**Biaxial strain in the (0001) plane as a handle on the maximum zone-centre phonon frequency without LO shift of AuSn (NiAs type)**

For AuSn (NiAs type), we want the biaxial strain in the (0001) plane that gives a maximum zone-centre phonon frequency without LO shift of 172.56 cm⁻¹ within 1.00 cm⁻¹. Calculations with PBEsol in the unnamed code settle this. Only the settings -2.4, -1.2, 0, +1.2 and +2.4 % are available for runs.

The search begins with a run at 0 %, which gives 163.29 cm⁻¹. The result lies too low. A single run shows no direction, so we add one at −1.2 %, giving 157.73 cm⁻¹. A straight line through the last two runs reaches the target at about +2.0 %. The nearest available setting is +2.4 %, which gives 172.34 cm⁻¹. This result is close enough to 172.56 cm⁻¹, so we stop here.